The question for this entry: at which share of Cl replaced by I does the lattice parameter a of KCl (rock salt) reach 6.57 Å, within 0.04 Å? We answer it with r2SCAN calculations in the unnamed code. Only 0, 25, 50, 75 and 100 % are available as settings for a run.

A first calculation at 50 % yields 6.77 Å. Above target. To learn which way the value moves, we run at 25 % as well and obtain 6.55 Å.

This is close enough to the target of 6.57 Å, and the search stops after two runs. By interpolation between the runs, 6.57 Å exactly corresponds to about 27.3 %.